**SiC (zinc blende): the biaxial strain in the (110) plane required for a prescribed band gap**

Calculations at the GLLB-SC level in GPAW were used to locate the biaxial strain in the (110) plane at which SiC (zinc blende) attains a band gap of 2.08 eV, to within 0.02 eV. The geometries were taken from earlier relaxations performed with PBEsol. Runs can be carried out only at 0, +1.5, +3 and +4.5 %, with no intermediate settings.

The first run, at 0 %, gives 2.50 eV.

With the first run placed at one end of the range of settings and its result too high, all remaining candidates lie on a single side. Among them, +1.5 % comes next, and it gives 2.34 eV.

The linear estimate based on the last two runs is about +3.9 %, and the closest setting that can be used, +4.5 %, gives 2.07 eV.

This agrees with the target of 2.08 eV within the tolerance, and the search therefore ends here.